This study identifies, by calculation, the strain along [0001] under uniaxial stress required for the volume per atom of Cd6TeSe5 (R3) to equal 28.71 Å³ within 0.02 Å³. All runs use bond-order as implemented in LAMMPS 22 Jul 2025. Runs are available exclusively at 0, +1, +2 and +3 %, and no intermediate settings were examined.

At 0 %, the first run returns 28.50 Å³.

The present value is too low. Because stretching a crystal usually gives it more volume, the appropriate next setting is +2 %, and this yields 28.70 Å³. As this matches 28.71 Å³ within the tolerance, the procedure is complete after two runs.